# Finding the strain along [001] under uniaxial stress that gives WMoSe4 (Pmmn) the wanted minimum direct gap

The question here is at which strain along [001] under uniaxial stress the minimum direct gap of WMoSe4 (Pmmn) reaches 2.30 eV, within 0.01 eV. Calculations with PBE0 in VASP 6.6.1 are used to answer it. The calculations were performed on crystal structures previously relaxed with PBE+D3(BJ). Calculations can be run only at the following settings: -4.5, -3, -1.5 and 0 %.

The first run, at 0 %, gives 2.32 eV.

The starting setting sat at the edge of what is available, and the value it produced is too high. That leaves only settings on one side. Running −1.5 % next gives 2.30 eV. With this result inside the tolerance, the search for 2.30 eV is complete after two runs.